Among 12 crystals that contain iodine, one with an effective hole mass within 0.040 mₑ of 0.494 mₑ is sought. Calculations with PBEsol in VASP are run for one candidate at a time. Earlier calculations give the band gap for every candidate, as listed here.

| candidate | structure | band gap (eV) |
|---|---|---|
| In2IBr | C2/m | 0.8 |
| Cs2Mg2I3Br2Cl | Pm | 3.5 |
| KAs4IO6 | P6/mmm | 2.4 |
| CaI2 | Pnnm | 3.3 |
| Cu2ICl | P-4m2 | 0.7 |
| Cs2HgI4 | P2_1 | 1.9 |
| Cs2Pb2I2BrCl3 | Pmmm | 1.3 |
| Cu4IBr3 | P-43m | 0.6 |
| ThPbI5Br | Cc | 2.3 |
| CsKAgBiI6 | F-43m | 0.6 |
| Na2IBrO6 | P2_1 | 3.9 |
| Na2HI | P4/mmm | 2.7 |

Guided by earlier results for crystals that contain iodine, the search assumes that a larger band gap mostly means a larger effective hole mass.

Starting with CsKAgBiI6, the calculation gives 0.304 mₑ.

With the result too low, In2IBr follows, having a larger band gap of 0.8 eV. It gives 0.234 mₑ.

Contrary to the rule of thumb, In2IBr took the value further from the target. Clearly band gap does not decide everything, and the search continues. With the result too low, Cs2Pb2I2BrCl3 follows, having a larger band gap of 1.3 eV. It gives 0.147 mₑ.

This does not fit the rule of thumb: the result for Cs2Pb2I2BrCl3 is further from the target, showing that band gap alone does not settle it. The search continues. Since the value is below the target, a candidate with a larger band gap is chosen: ThPbI5Br, at 2.3 eV. Its result is 0.500 mₑ.

The search ends here, since this crystal meets the target of 0.494 mₑ.